The question addressed here is which strain along [0001] under uniaxial stress gives MgCN2 (R-3m) a volume per atom of 10.756 Å³, with a tolerance of 0.005 Å³. The answer is obtained from PBEsol calculations in the unnamed code. Runs can be carried out at -3, -2, -1 and 0 % only.

Starting at -1 %, the value obtained is 10.821 Å³. At this stage the result is too high. It is known that stretching a crystal usually gives it more volume. The search therefore moves to -2 %, where the calculated value is 10.786 Å³. A linear estimate based on the last two results places the target near -2.9 %. The run is made at the closest available setting, -3 %, and yields 10.759 Å³. This result is within the tolerance, and the search ends after three runs.